We want the mean nearest-neighbour distance of ZrHfTiN3 (I4mm) to be 2.197 Å, give or take 0.001 Å. The setting we change is the biaxial strain in the (100) plane. Each run is a PBEsol calculation in VASP. The calculations can be done at 0, +0.75, +1.5 and +2.25 %. No other settings are available.

Our first setting is 0 %. It gives 2.170 Å. With the value too low, we look to what we know: stretching a crystal usually moves its atoms apart. This points to +1.5 %, which gives 2.191 Å.

Using a straight line through the last two runs, we expect the target near +1.93 %. The closest setting is +2.25 %, and it gives 2.196 Å. That falls within the tolerance. We are done after three runs.